# A search among crystals that contain titanium for a given exciton binding energy

Among 9 crystals that contain titanium, one with an exciton binding energy of 0.828 eV, within 0.080 eV, is sought. Calculations with G0W0+BSE in VASP are run one candidate at a time. These calculations start from structures relaxed with a different method, HSE06.

The refractive index at 589 nm with excitons of every candidate is known from earlier calculations. We list them below.

| candidate | refractive index at 589 nm, with excitons |
|---|---|
| Zr2TiGeO8 (Cmm2) | 2.20 |
| Zr2TiSiO8 (Cmm2) | 2.18 |
| Ca2Ti2SO5 (Fmm2) | 2.11 |
| Ba2ZrTiO6 (P4mm) | 2.25 |
| TiSiO4 (F-43m) | 1.54 |
| ZrHf2TiO8 (C2/m) | 2.17 |
| TiO2 (Pnma) | 2.49 |
| Sr2HfTiO6 (I4/m) | 2.20 |
| TiSi3O8 (P3m1) | 1.54 |

For crystals that contain titanium, earlier results link the refractive index at 589 nm with excitons and the exciton binding energy. A higher refractive index at 589 nm with excitons mostly means a smaller exciton binding energy. The choice of candidates follows this rule.

1. For ZrHf2TiO8, the first candidate, the calculated exciton binding energy is 0.585 eV.
2. The result is below the target. The next choice is Ca2Ti2SO5, with a lower refractive index at 589 nm with excitons of 2.11. It gives 0.774 eV.

The result is close enough to the target of 0.828 eV. This crystal is the answer, found after two runs.